Using rigid-ion Morse in LAMMPS, we calculate the longitudinal speed of sound of 9 crystals that contain nickel one at a time until one reaches 7.291 km/s, within 0.030 km/s. The following table gives the mean atomic mass, already available for all candidates.

```
candidate    structure  mean atomic mass (u)
Ti2MnNi3O8        R-3m                 32.48
MgNi3O4          Pm-3m                 33.05
TiZn3NiSiO8        R3m                 32.77
NiSnO3             R3c                 45.08
Zn2NiO3           Imm2                 39.57
ZnNi3O4          Pm-3m                 38.18
TiZnNi3SiO8        R3m                 31.81
SrNiSi2O6         C2/c                 29.85
MgNiO2           P-3m1                 28.75
```

For crystals that contain nickel, earlier results indicate that the longitudinal speed of sound is mostly lower where the mean atomic mass is higher. This relation helps in choosing which candidate to try. The search starts with Zn2NiO3, whose longitudinal speed of sound is found to be 5.941 km/s. Since the value is too low, we move to a crystal with a lower mean atomic mass, namely MgNiO2 at 28.75 u. Its result is 7.974 km/s. Drawing a straight line through the two most recent results, the target corresponds to a mean atomic mass of roughly 32.39 u. Of the candidates left, Ti2MnNi3O8 (32.48 u) is nearest, and its result is 7.285 km/s. Since this result falls within the tolerance, this is the crystal that was sought, found after three runs.